I want to know at what pressure the maximum zone-centre phonon frequency without LO shift of LaCuNCl (R3m) comes to 654.3 cm⁻¹, within 2.0 cm⁻¹, and I determine this from PBE calculations run in VASP. Only the following settings can be run: 0, 1.5, 3 and 6 GPa.

My first setting was 0 GPa, which gives 637.3 cm⁻¹. I began at one end of the available settings. The value was too low, so the only settings left to try were on one side, and I continued with 1.5 GPa. It gave 648.2 cm⁻¹. A straight line through the last two runs reaches the target at about 2.3 GPa. The nearest available setting is 3 GPa, which gives 658.5 cm⁻¹. I have to report that none of the settings fits. 1.5 GPa and 3 GPa are neighbours and bracket 654.3 cm⁻¹, but both are outside tolerance. Of the two, 3 GPa is closer at 658.5 cm⁻¹. A linear estimate between them gives about 2.4 GPa.

All runs from the steps above appear below in chronological order.

| pressure (GPa) | max. phonon at Γ, no LO shift (cm⁻¹) |
|---|---|
| 0 | 637.3 |
| 1.5 | 648.2 |
| 3 | 658.5 |